## Share of S replaced by Te and the mean nearest-neighbour distance of PbS (rock salt)

Target: a mean nearest-neighbour distance of 3.09 Å ± 0.01 Å for PbS (rock salt). Setting varied: share of S replaced by Te. Method: PBEsol in Quantum ESPRESSO 7.5. Runs are available only at 0, 25, 50, 75 and 100 %.

We begin at 25 % and obtain 3.03 Å.

Too low, but one run gives no direction. A second run at 50 % yields 3.09 Å. The result matches the target of 3.09 Å within the tolerance, so the search stops after two runs.